Tuning the electron affinity of MoS2 (P6_3/mmc) by number of layers

For MoS2 (P6_3/mmc), the number of layers is sought at which the electron affinity equals 4.19 eV within a tolerance of 0.01 eV. The calculations use PBE+D3(BJ) in VASP 6.6.1. At settings other than 1, 2, 3 and 5 layers, no runs could be done.

The first run, at 1 layer, gives 4.10 eV. The value from the first run is too low, and that run used the extreme setting. Accordingly, the search continues on the one remaining side with 3 layers, which gives 4.27 eV. The runs at 1 layer and 3 layers lie on either side of the target, and 2 layers is chosen between them. The calculation gives 4.19 eV. This result is close enough to the target of 4.19 eV, so the search stops here, after three runs in total.